This search looks for the biaxial strain in the (010) plane that gives Mg5Zn5AgAu (Pm) a volume per atom of 17.81 Å³, within 0.01 Å³. All runs use PET-MAD-S 1.6 in UPET 0.3.1. The available settings are -1.5, -1, -0.5 and 0 %, and no others can be run.

Our first run is at -1.5 %, with a result of 17.67 Å³.

Given that stretching a crystal usually gives it more volume, and with the last value too low, the search moves on to -0.5 %. That run gives 17.81 Å³. This falls inside the tolerance, so the search is finished.